Which biaxial strain in the (001) plane gives Pb3Te2S (I4/mmm) the wanted band gap

The goal is the biaxial strain in the (001) plane that brings the band gap of Pb3Te2S (I4/mmm) to 0.676 eV, with a tolerance of 0.010 eV. The runs use r2SCAN in VASP. The search is limited to the settings -1.6, -0.8, 0, +0.8 and +1.6 %.

The search begins at 0 %, with a result of 0.579 eV.
The first result falls short of the target, but one point does not fix the direction. A run at -0.8 % gives 0.505 eV.
A straight line through the last two runs reaches the target at about +1.05 %. The nearest available setting is +0.8 %, which gives 0.643 eV.
The last step moved in the right direction but not far enough, so the next run goes further, to +1.6 %. It gives 0.698 eV.
The search ends without a match. +0.8 % and +1.6 % are adjacent settings whose results enclose the target of 0.676 eV, but neither lies within the tolerance. The best result comes from +1.6 %, which gives 0.698 eV. Interpolating linearly, the target corresponds to about +1.28 %.